Matching a target formation energy within a set of crystals that contain cadmium

Among 14 crystals that contain cadmium, one with a formation energy of -1.0528 eV/atom, within 0.0600 eV/atom, is to be found. Candidates are calculated one at a time with SevenNet-0+D3(BJ) in SevenNet.

The mean atomic mass of each candidate is already known and is listed below.

```
candidate    structure  mean atomic mass (u)
Mg4CdSe5         I-4m2                    60
ZnCdCl4           P2/m                    53
Cd2HgSeS2         Imm2                    95
MnCdSe2            R3m                    81
CdS           wurtzite                    72
Mg4ZnCdO6        P-3m1                    31
NaCdCO3F         P-6m2                    31
MnCdS2             R3m                    58
CaMgCd2Cl8      P2_1/m                    48
MgCdGe2O6           R3                    38
Mn2Cd2Te3Se         Cm                   100
MgCdS2             R3m                    50
MnCdTe2            R3m                   106
MgZn2Cd3O6          C2                    49
```

The choice was guided by earlier results for crystals that contain cadmium: where the mean atomic mass is higher, the formation energy is mostly higher as well.

The first candidate is NaCdCO3F, with a formation energy of -1.7419 eV/atom. The result is too low, so a crystal with a higher mean atomic mass is taken next: Mg4CdSe5, with 60 u. It gives -1.1025 eV/atom. Mg4CdSe5 meets the target of -1.0528 eV/atom with -1.1025 eV/atom, after two runs.